Search over pressure for Ti2AlC (P6_3/mmc), target lattice parameter a 3.026 Å within 0.006 Å, using PBEsol in the unnamed code. Settings other than 0, 5, 10 and 15 GPa cannot be run.

First run at 0 GPa: 3.038 Å. Because pressure usually shortens the lattice parameters and the current value is too high, 10 GPa is tried next. It gives 2.980 Å. Since the target falls between 0 GPa and 10 GPa, 5 GPa is tried. It gives 3.007 Å. The search ends with no setting in tolerance. The results for the neighbouring settings 0 GPa and 5 GPa bracket the target of 3.026 Å. 0 GPa comes closest, at 3.038 Å. Interpolating linearly between them gives about 1.9 GPa.